Find which of 12 crystals that contain vanadium has a volume per atom within 0.8 Å³ of 10.4 Å³. Each candidate is calculated in turn, using PET-OMat-S+D3(BJ) in UPET.

The candidates are listed below with their mean atomic mass, which is known beforehand.

```
candidate             mean atomic mass (u)
Ta3VSe10 (Amm2)                       98.8
Ti2NbVO8 (Cm)                         30.6
VPO5 (C2/m)                           23.1
MgVO3 (Cmcm)                          24.6
CsVBr3 (P6_3/mmc)                     84.7
VCoSi (half-Heusler)                  46.0
VFeSb (half-Heusler)                  76.2
HfVO4 (P2_1)                          48.9
VTeO4 (P2_1/c)                        40.4
Li3VO4 (Pnma)                         17.0
VGaC2 (P6_3mc)                        36.2
VOF3 (Pnc2)                           24.8
```

For crystals that contain vanadium, earlier results show the volume per atom is mostly larger where the mean atomic mass is higher. That points the way. We begin with VTeO4, which gives 12.7 Å³. Above target, so the next candidate has a lower mean atomic mass. This is Ti2NbVO8, at 30.6 u, giving 12.7 Å³. The value is too high. Moving to a lower mean atomic mass, MgVO3 (24.6 u) gives 14.2 Å³. MgVO3 does not follow the rule of thumb: its result lies further from the target. Other factors besides the mean atomic mass matter, and we continue. Since the value exceeds the target, we choose a lower mean atomic mass: Li3VO4 (17.0 u), which gives 10.7 Å³. That is close enough to the target, so this crystal is the answer.